The goal is a lattice parameter a of 7.347 Å for SiGeSn (Ima2), give or take 0.009 Å. The question is what share of Sn replaced by Pb gets there. We use PET-MAD-S 1.6 calculations in UPET to find out. Runs were possible at a fixed set of settings only. These were 0, 25, 50, 75 and 100 %.

The search begins at 50 %, with a result of 7.295 Å. This falls short of the target. A single run cannot show the trend, so we test 25 %. It gives 7.248 Å. Fitting a straight line to the last two runs gives about 78 %. So the next run is at 75 %. It gives 7.341 Å. The target is reached, and the search ends after three runs.

All of these runs are collected in the table below. They appear in the order they were made.

```
share replaced (%),a (Å)
50,7.295
25,7.248
75,7.341
```